This example searches among 8 crystals of space group Pm. The goal is a density of 5.903 g/cm³, within 0.300 g/cm³. Each run calculates one candidate with PBE in the unnamed code. The mean atomic mass is known in advance for each crystal. Here are the values.

```
candidate    mean atomic mass (u)
Ni5Pt3Si7Ge                 71.75
HfTa3Mn2Sb2                134.34
Pt7IrSi6Ge2                116.97
Pt4Si3Ge                   117.15
LaGd3O6                     70.67
Ge3SnC4                     48.08
BaSrZr2O6                   50.34
Zr2TiNiSi4                  50.17
```

Earlier results for crystals of space group Pm show that those with a higher mean atomic mass mostly have a higher density. We use this to choose the next candidate.

The first candidate is HfTa3Mn2Sb2. Its density comes out as 12.655 g/cm³. The result lies above the target. So we turn to LaGd3O6, which has a lower mean atomic mass of 70.67 u. Its value is 7.815 g/cm³. The value exceeds the target. Next is BaSrZr2O6, with a lower mean atomic mass, namely 50.34 u. The calculation gives 5.633 g/cm³. This matches the target of 5.903 g/cm³, so this crystal is the answer.